# Finding the strain along [1-100] under uniaxial stress that gives WS2 (R3m) a chosen band gap

Let me now determine at which strain along [1-100] under uniaxial stress the band gap of WS2 (R3m) equals 1.161 eV to within 0.003 eV. I calculate it with r2SCAN+D3(BJ), running VASP. For this question I work with the settings -1.2, 0, +1.2 and +2.4 % only, because those are the ones at which a run can be done.

I begin at 0 %, which gives 1.153 eV.
Too low, then. I do not yet know which way to move, so I try +2.4 %, which gives 1.019 eV.
The direction was wrong, so I turn round and go to −1.2 %. This gives 1.167 eV.
I end the search without a match. Settings −1.2 % and 0 % bracket 1.161 eV, yet both miss it by more than the tolerance. I report −1.2 %, the closer one, with 1.167 eV, and note that linear interpolation puts the target near −0.7 %.